In this exercise we look for the biaxial strain in the (0001) plane at which GaAlN2 (P3m1) has a mean nearest-neighbour distance of 1.9247 Å, within 0.0007 Å. The calculations are done with SevenNet-l3i5 in SevenNet 0.13.0. The setting cannot be varied freely here, because results can be obtained at -0.5, 0, +0.5 and +1 % and at no other values.

At 0 %, the starting point, the result is 1.9223 Å.
At this stage the value is too low. It is known that stretching a crystal usually moves its atoms apart, and so the setting +1 % should bring the value closer to the target. The run gives 1.9297 Å.
A straight line through the last two runs reaches the target at about +0.32 %. The nearest available setting is +0.5 %, and it gives 1.9260 Å.
The target of 1.9247 Å falls between the results for 0 % and +0.5 %, two neighbouring settings, and neither of these results lies within the tolerance. The nearer is +0.5 %, at 1.9260 Å. If the result changed linearly between the two settings, the target would be reached at about +0.32 %.